The aim is to find the pressure at which the Fermi velocity of HgSiBi2 (P3m1) reaches 5.3 ×10⁵ m/s, within 0.1 ×10⁵ m/s. This is determined by a series of PBE calculations in FLEUR MaX-R8.1. The geometries were taken from an earlier relaxation with PBEsol. Calculations are available only at the following settings: 0, 1.5, 4.5 and 6 GPa.

A first calculation is made at 0 GPa and returns 4.5 ×10⁵ m/s. The first run used the extreme setting, and the value it gave is too low. Only settings on one side of the range remain, so 1.5 GPa is tried next. It gives 4.7 ×10⁵ m/s. A linear estimate from the two latest runs gives approximately 6.0 GPa. The nearest available setting is 6 GPa, where the result is 5.3 ×10⁵ m/s. The target of 5.3 ×10⁵ m/s is thereby met within the tolerance, and the search stops here.